We look for the biaxial strain in the (001) plane that gives Sc3GaInN5 (Cm) a density of 5.95 g/cm³, within 0.02 g/cm³. Each run is a PBEsol calculation in VASP 6.6.1. Runs were possible at a fixed set of settings only. These were -2.4, -1.2, 0, +1.2 and +2.4 %.

A first calculation at 0 % gives 5.80 g/cm³. The current value is too low. Here the physics helps, since stretching a crystal usually lowers its density. The next setting is therefore -1.2 %. It gives 5.88 g/cm³. Fitting a straight line to the last two runs gives about -2.3 %. So the next run is at -2.4 %. It gives 5.95 g/cm³. This is close enough to the target of 5.95 g/cm³. The search stops after three runs.